For CdTe (wurtzite), the pressure is sought at which the lattice parameter a equals 4.472 Å within 0.010 Å. All runs use PET-MAD-S 1.6 in UPET. The data cover the settings 0, 1.5, 3, 4.5 and 6 GPa and no others.

A first calculation at 0 GPa returns 4.629 Å. Given that pressure usually shortens the lattice parameters, and that the present result is too high, the search continues with 1.5 GPa. The value there is 4.572 Å. Drawing a straight line through the two latest results puts the target near 4.1 GPa. At 4.5 GPa, the nearest setting, the result is 4.470 Å. With that, the result lies within the tolerance, and the search stops after three runs.